### Among crystals that contain cadmium, one crystal with the wanted minimum direct gap

Calculations with G0W0@PBE in ABINIT are used to identify which of 14 crystals that contain cadmium reaches a minimum direct gap of 1.50 eV, within 0.10 eV. The candidates are treated one at a time. All structures entered the calculations already relaxed, the relaxation having been done with PBEsol.

The mean atomic mass is already known for each candidate and is listed in the following table.

| candidate | structure | mean atomic mass (u) |
|---|---|---|
| Cd3SeS2 | P3m1 | 80 |
| CsCdCl3 | cubic perovskite | 70 |
| Cd3Te2S | P3m1 | 104 |
| CdS | wurtzite | 72 |
| MgCdTe2 | P-4m2 | 98 |
| CdSe | wurtzite | 96 |
| ZnCd2S3 | P3m1 | 64 |
| CsKCdSe2 | P-4m2 | 88 |
| MgCdSeS | P3m1 | 62 |
| MgZnCdO3 | P3m1 | 42 |
| CsCdF3 | cubic perovskite | 60 |
| MgCd2S3 | P3m1 | 58 |
| CdTe | wurtzite | 120 |
| Zn2CdSe2S | P3m1 | 72 |

For crystals that contain cadmium, earlier work suggests a general tendency: where the mean atomic mass is higher, the minimum direct gap is mostly smaller. The search makes use of this.

The search starts with CsCdF3, which gives 7.47 eV. Since the value is too high, the next candidate should have a higher mean atomic mass. CdTe, with 120 u, gives 1.53 eV. This crystal is therefore the one sought, and the search ends here.